**Which of the crystals that contain magnesium has the band gap we want?**

Which of 9 crystals that contain magnesium has a band gap of 0.30 eV, within 0.06 eV? Calculations with r2SCAN in VASP, one candidate at a time, can find out. The table below lists the mean nearest-neighbour distance of each candidate, taken from earlier calculations.

```
candidate             mean nearest-neighbour distance (Å)
Mg6GaCu (Amm2)                                      2.943
MgCd2Se3 (P3m1)                                     2.613
Mg3As2 (P-3m1)                                      2.661
MgF2 (rutile)                                       1.972
MgZnCd2Te4 (Pm)                                     2.736
MgBeSe2 (R-3m)                                      2.556
MgAg2SnTe4 (Ama2)                                   2.774
MgRh2O4 (spinel)                                    2.014
MgHf4ZnI2N6 (I4/mmm)                                2.278
```

Guided by earlier results for crystals that contain magnesium, the search relies on the finding that those with a larger mean nearest-neighbour distance mostly show a smaller band gap.

The search starts with Mg3As2, which gives 1.39 eV. Above the target, then. Next in line is MgAg2SnTe4, chosen for its larger mean nearest-neighbour distance of 2.774 Å, and it gives 0.31 eV. This is the crystal the search was looking for, found after two runs.